Using PBE+D3(BJ) in GPAW 26.7.0, candidates among 13 crystals of three elements are calculated one by one until one has a density within 0.2 g/cm³ of 6.6 g/cm³. Already available for every candidate is its mean atomic mass:

```
candidate          mean atomic mass (u)
SbSI (P2_1/m)                     93.57
TaReSe4 (P-6m2)                  113.84
HfSn3S8 (C2/m)                    65.92
CaMg2Bi2 (P-3m1)                 101.33
Nb2Se3S (P-3m1)                   75.80
GaCuF4 (Cmmm)                     34.88
Ga3BiAs2 (I-4m2)                  94.67
AlGa3P4 (P-43m)                   45.01
LuTlCu2 (Heusler)                126.61
Mg2SeS (P3m1)                     39.91
MoTeSe (Cm)                      100.84
P2Se2O (P4/nmm)                   47.18
Sb2Br5Cl (Amm2)                   84.81
```

Guide for the choice: in earlier results for crystals of three elements, the density is mostly higher where the mean atomic mass is higher.

The search begins with Mg2SeS, which gives 2.8 g/cm³. Too low. Next is SbSI, chosen for its higher mean atomic mass of 93.57 u, and it gives 4.9 g/cm³. From the last two results, a linear estimate points to a mean atomic mass of about 137.01 u. Of the remaining crystals, LuTlCu2, at 126.61 u, is nearest. It gives 12.2 g/cm³. A straight line through the last two results puts the target at a mean atomic mass of about 101.26 u. Of the crystals left, CaMg2Bi2 comes nearest (101.33 u) and gives 5.8 g/cm³. Below the target: a higher mean atomic mass is needed, and TaReSe4, at 113.84 u, gives 9.3 g/cm³. Result: no crystal found. From the results so far and the rule that guided the search, the wanted crystal should have a mean atomic mass between 101.33 u and 113.84 u, yet none of the untried candidates falls in that range. The closest result was that of CaMg2Bi2, with 5.8 g/cm³.